Using LDA in CP2K 2026.2, we search for the biaxial strain in the (110) plane at which the volume per atom of PbSe (rock salt) equals 27.01 Å³ within 0.04 Å³. At present, runs can be done only at -0.8, 0, +0.8 and +1.6 %.

Run 1 at +1.6 % gives 27.56 Å³. The value so far is too high. Since stretching a crystal usually gives it more volume, the next run used +0.8 %, which gave 27.29 Å³. The last two runs, joined by a straight line, point to about −0.03 %. The nearest setting available is 0 %, which gives 27.04 Å³. This is within tolerance of the target, so the search ends.